Search over pressure for a target volume per atom of LiI (rock salt)

At which pressure does the volume per atom of LiI (rock salt) reach 25.72 Å³, within 0.09 Å³? PBEsol calculations in VASP answer this. No setting other than 0, 0.5, 1 and 2 GPa can be run.

The first run, at 1 GPa, gives 24.70 Å³. So far the result is too low, and pressure lowers the volume per atom. The search therefore moves to 0.5 GPa and obtains 25.18 Å³.

From a straight line through the last two points, the target lies at about −0.06 GPa. At 0 GPa, the nearest available setting, the run gives 25.71 Å³. That meets the target 25.72 Å³ within the tolerance. Search complete after three runs.